Selection of crystals of space group P-6m2 by elastic constant C44

Among 13 crystals of space group P-6m2, one is sought whose elastic constant C44 lies within 2 GPa of 10 GPa. Candidates are calculated one after the other, using MACE-MPA-0 in MACE. For each candidate, the mean nearest-neighbour distance is known from earlier calculations. The values follow.

```
candidate   mean nearest-neighbour distance (Å)
AgAu2Sn                                   2.820
Ni3Ag3Sn2                                 2.768
TbGaAs                                    2.746
Ti4AlCdC2                                 2.321
CsBa2AsCl2                                3.376
NdNiAuSi3                                 2.579
TaAlCo6                                   2.493
VMnFe4                                    2.429
ScAlBi2O6                                 2.061
Y2CrCoO6                                  2.010
Fe3Ni3Sn2                                 2.538
PdIrRu2Si2                                2.497
ZnCo3NiCu3                                2.509
```

Earlier data on crystals of space group P-6m2 link the mean nearest-neighbour distance to the elastic constant C44. A larger mean nearest-neighbour distance there mostly means a lower elastic constant C44. This directs the search. The first candidate is ScAlBi2O6. Its elastic constant C44 comes out at 77 GPa. The result is above the target. The next candidate should have a larger mean nearest-neighbour distance. AgAu2Sn, at 2.820 Å, gives 20 GPa. This is too high. A crystal with a larger mean nearest-neighbour distance is next: CsBa2AsCl2, with 3.376 Å. It gives 11 GPa. The search ends with this crystal, after three runs. Its result is within the tolerance.